## A crystal of the required net spin moment per atom among crystals of space group Pm-3m

Out of 11 crystals of space group Pm-3m, the aim was to find one with a net spin moment per atom of 0.73 μB, allowing 0.03 μB. Candidates were calculated one after another with PW91 in FLEUR. The structures used here had first been relaxed with a different method, PBEsol. Each candidate's density of states near the Fermi level had been calculated earlier. The values were as follows.

| candidate | DOS within 0.2 eV of the Fermi level (states/eV per atom) |
|---|---|
| Mn3GaC | 0.7 |
| Mn3ZnC | 1.0 |
| Fe4N | 1.2 |
| ZnCo3C | 1.0 |
| Mn3GaN | 0.7 |
| Co4N | 1.3 |
| CdNi3O4 | 0.4 |
| ZnFe3C | 0.7 |
| Mn3ZnN | 0.8 |
| Cr3GaP | 0.8 |
| CdCo3O4 | 1.6 |

The choice was guided by earlier results for crystals of space group Pm-3m: among them, a higher density of states near the Fermi level mostly came with a larger net spin moment per atom. The search started with Cr3GaP. Its net spin moment per atom was 1.22 μB. The last value exceeded the target, so CdNi3O4, with its lower density of states near the Fermi level of 0.4 states/eV per atom, was calculated next, giving 0.72 μB. The result was within the tolerance of the target, which identified this crystal as the one sought.